The task is to identify which of 12 crystals of space group P-3m1 has a maximum zone-centre phonon frequency without LO shift of 358.83 cm⁻¹ within 20.00 cm⁻¹. Candidates are calculated one after another with LDA, using GPAW.

Values of bulk modulus from earlier calculations are given below for all candidates.

```
candidate  bulk modulus (GPa)
Ba2SnS3                  54.9
TaNbC2                  315.6
Sc2Se3                   36.5
TaMoC2                  348.4
Y3C2Br                   95.6
Be2CuAs2                102.3
LiAuSn2                  44.3
BaCa2Sb2                 35.2
Cd2SnS3                  83.5
Ta2NbC3                 351.9
Mg2SnS3                  76.6
CdPb2Se3                 65.2
```

Earlier results for crystals of space group P-3m1 show that those with a higher bulk modulus mostly have a higher maximum zone-centre phonon frequency without LO shift. This was used to guide the choice of candidates.

A first calculation is performed for Sc2Se3 and yields a maximum zone-centre phonon frequency without LO shift of 295.14 cm⁻¹. Since the value is too low, the search moves to a higher bulk modulus. For Mg2SnS3, with 76.6 GPa, 349.06 cm⁻¹ is obtained. This crystal is thus the one sought, and no further candidates were calculated. In total, two runs were made.